Using LAK in VASP 6.6.1, the density of states near the Fermi level is calculated candidate by candidate until one of the 8 crystals of space group F-43m that contain tin comes within 0.006 states/eV per atom of 0.221 states/eV per atom. Before these calculations, the crystal structures had been relaxed with PBEsol. The following table lists the known mean atomic mass of each candidate.

| candidate | mean atomic mass (u) |
|---|---|
| NiAg2Sn | 98 |
| CuAgPdSn | 99 |
| CuAgPtSn | 121 |
| MgZnAgSn | 79 |
| LuNi4Sn | 88 |
| CuAgAuSn | 122 |
| CoCuAgSn | 87 |
| NiCuAgSn | 87 |

Guided by earlier results for crystals of space group F-43m that contain tin, the search assumes that a higher mean atomic mass mostly means a lower density of states near the Fermi level.

A first calculation for CuAgPtSn yields a density of states near the Fermi level of 0.289 states/eV per atom. Since the value is above the target, a candidate with a higher mean atomic mass is chosen: CuAgAuSn, at 122 u. Its result is 0.220 states/eV per atom. That makes it the crystal sought, and the search stops after two runs.